### Determination of the strain along [010] under uniaxial stress at which ScTaO4 (Cmmm) attains a given transverse strain

For ScTaO4 (Cmmm), the transverse strain depends on the strain along [010] under uniaxial stress. The aim is to find the setting that gives -0.23 % within a tolerance of 0.03 %, and PBEsol calculations in GPAW are used for this. Only a limited set of settings is available for the calculations, namely -2, -1, +1 and +2 %.

At +1 %, the calculation yields -0.12 %.

The next setting is fixed by the observation that a crystal that is stretched in one direction usually shrinks across it. As the present value is too high, the run is made at +2 %. It gives -0.23 %.

This value is accepted, as it lies within the tolerance of the target.